The question is at which share of In replaced by Al the transverse speed of sound of InN (zinc blende) reaches 3.292 km/s, within 0.100 km/s. I answer it with PBE calculations in VASP 6.6.1. The settings open to me are 25, 50, 75 and 100 %. Nothing in between can be run.

My first setting was 50 %, which gives 3.824 km/s. That is too high, and one run does not tell me which direction to go, so I tried 100 % next. It gives 6.153 km/s. Moving that way took the result further from the target. At 25 %, on the other side, I get 3.252 km/s. This is close enough to the target of 3.292 km/s, and the search ends after three runs.

For reference, I have collected all runs in the table that follows, in the order in which they were made.

| share replaced (%) | transverse speed of sound (km/s) |
|---|---|
| 50 | 3.824 |
| 100 | 6.153 |
| 25 | 3.252 |